NbCrO4 (I-4m2): finding the share of O replaced by N that gives a chosen density of states near the Fermi level

The aim here is to find the share of O replaced by N that gives NbCrO4 (I-4m2) a density of states near the Fermi level of 0.30 states/eV per atom, within 0.01 states/eV per atom. I ran the calculations with PBEsol in SIESTA 5.4.2. The structures used here had already been relaxed with r2SCAN. The settings are limited to 0, 5, 12.5 and 25 %, so any run has to use one of them.

At 5 %, the first run gave 0.27 states/eV per atom. The result lies below the target, but one run says nothing about the direction, so I added a run at 25 %. That gave 0.41 states/eV per atom. A linear estimate from the last two runs points to about 9.3 %. I used 12.5 %, the closest available setting, and it gave 0.34 states/eV per atom. No setting met the tolerance. The target of 0.30 states/eV per atom lies between the results for 5 % and 12.5 %, which are neighbouring settings, but neither result is close enough. The closer of the two is 5 %, at 0.27 states/eV per atom. A straight line between the two results reaches the target at about 8.2 %.

Here is the complete list of runs, in the sequence in which I made them:

| share replaced (%) | DOS within 0.4 eV of the Fermi level (states/eV per atom) |
|---|---|
| 5 | 0.27 |
| 25 | 0.41 |
| 12.5 | 0.34 |